**Finding the biaxial strain in the (0001) plane that gives Ga5As4P (R3m) a chosen volume per atom**

Here the task is to find the biaxial strain in the (0001) plane that brings the volume per atom of Ga5As4P (R3m) to 23.332 Å³, with a tolerance of 0.040 Å³. The runs are done with PBE in VASP 6.6.1. Runs are possible at -1, -0.5, 0, +0.5 and +1 %, and at no other settings.

At 0 % I obtain 23.135 Å³. The current result is too low. I use the fact that stretching a crystal usually gives it more volume, so +1 % is the natural next step. It gives 23.503 Å³. A straight line through the last two runs reaches the target at about +0.54 %. The nearest setting available is +0.5 %, which gives 23.318 Å³. The result lies within the tolerance of the target, so I am done after three runs.